**Finding the pressure that gives RuAs2 (Pnnm) a target lattice parameter b**

Runs with PET-OMat-S+D3(BJ) in UPET 0.3.1 are used to find the pressure at which the lattice parameter b of RuAs2 (Pnnm) equals 6.169 Å within 0.003 Å. Calculations are available only at the following settings: 0, 2, 4 and 6 GPa.

The first run, at 0 GPa, gives 6.190 Å. The value so far is too high. Since pressure usually shortens the lattice parameters, the next run moves to 4 GPa, which gives 6.149 Å. Drawing a straight line through the last two results puts the target near 2.0 GPa. At the nearest setting, 2 GPa, the result is 6.169 Å. This lies within the tolerance of the target, so the search ends after three runs.